**ZrHfAl4C5 (R3m): setting the volume per atom by biaxial strain in the (0001) plane**

Using VASP with PBEsol, runs for ZrHfAl4C5 (R3m) at different values of biaxial strain in the (0001) plane are made until the volume per atom comes within 0.040 Å³ of 11.343 Å³. Of all possible settings, only -2.4, -1.2, 0, +1.2 and +2.4 % can be used in a run.

At 0 %, the first calculation returns 11.795 Å³.

Because stretching a crystal usually gives it more volume, a value that is too high means stepping toward -2.4 %. Result: 11.360 Å³.

That is within tolerance, so the search stops here.